Using MACE-MPA-0 in MACE, we look for the pressure at which the volume per atom of La2TiFeO6 (P4/mmm) comes to 11.96 Å³, with a tolerance of 0.02 Å³. We can only run the calculations at 0, 1.5, 3 and 6 GPa.

We begin with a run at 0 GPa, which gives 12.40 Å³.

So far the result is too high. We know that pressure lowers the volume per atom. This points to 1.5 GPa, which yields 12.28 Å³.

From a linear estimate based on the last two runs, we expect the target near 5.5 GPa. We run at 6 GPa, the closest available setting, and obtain 11.96 Å³.

Since the value is within the tolerance, the search ends.